## The strain along [110] under uniaxial stress required for a set density in YN (rock salt)

The task is to determine the strain along [110] under uniaxial stress that brings the density of YN (rock salt) to 5.732 g/cm³, allowing a deviation of 0.006 g/cm³. Each run is a PBE calculation in Quantum ESPRESSO. Consider only -1.6, -0.8, 0, +0.8 and +1.6 %, since runs at any other setting are not possible here.

A first calculation at −1.6 % gives 5.849 g/cm³. The value so far is too high. Since stretching a crystal usually lowers its density, the next setting is 0 %. It gives 5.792 g/cm³. A linear estimate based on the last two runs gives about +1.68 %. At +1.6 %, the nearest available setting, the result is 5.736 g/cm³. Since this agrees with the target 5.732 g/cm³ within the tolerance, the search stops here.

The complete sequence of runs is summarized below.

```
strain (%),density (g/cm³)
-1.6,5.849
0,5.792
1.6,5.736
```